Which biaxial strain in the (10-10) plane gives InAgO2 (R-3m) a mean nearest-neighbour distance of 2.055 Å within 0.003 Å? Runs with PBEsol in the unnamed plane-wave code answer this. Calculations can be run at -3.6, -2.4, -1.2 and 0 % and at no other settings.

First run at 0 % gives 2.091 Å. It is known that stretching a crystal usually moves its atoms apart. With the value too high, this favours -1.2 %, which gives 2.072 Å. A straight line through the last two runs reaches the target at about -2.3 %. The nearest available setting, -2.4 %, gives 2.055 Å. That matches 2.055 Å within tolerance, and the search stops here, after three runs.